We ask at which biaxial strain in the (100) plane the density of states near the Fermi level of Ti2TaPd3Ge3 (Amm2) reaches 0.48 states/eV per atom, within 0.01 states/eV per atom, and answer this with calculations using r2SCAN in VASP 6.6.1. We restrict the runs to -1.5, 0, +1.5 and +3 %, and no intermediate settings are computed.

The first run, at 0 %, gives 0.45 states/eV per atom. The first value is too low, but the way up is not yet clear. A run at -1.5 % gives 0.44 states/eV per atom. The step takes us away from the target, so the next run goes the opposite way, to +1.5 %, and yields 0.48 states/eV per atom. The value now falls within the tolerance, which ends the search after three runs.